I wanted to find the share of Se replaced by Te at which In4Se3S (Pm) has a lattice parameter b of 4.223 Å (tolerance 0.010 Å), so I ran the unnamed code with PBE+D3(BJ) at several settings. Of all the settings, only 0, 33.3, 66.7 and 100 % are open to me for runs.

Starting at 33.3 %, I got a value of 4.070 Å. That is too low, and from one run I couldn't tell which way to go, so I tried 0 % next. It gave 3.998 Å. Wrong direction. On the other side, at 66.7 %, I got 4.157 Å. Following a straight line through the last two results, I expected the target near 94 %. So I tried 100 %, the nearest setting, and got 4.217 Å. This meets the target of 4.223 Å within the tolerance, and I ended the search after four runs.